The aim is to find, by calculation with PBE in VASP 6.6.1, the strain along [11-20] under uniaxial stress for which the uniaxial stress of NiSnAs2 (R3m) equals -0.877 GPa within 0.090 GPa. Calculations are available at -2, -1, +1 and +2 % and at no other settings.

The search opens with a run at -1 %, which gives -0.466 GPa. It is known that more stretching needs more tensile stress. Given a value that is too high, the search turns to -2 %, where the result is -0.931 GPa. Since this falls within the tolerance, the search is complete.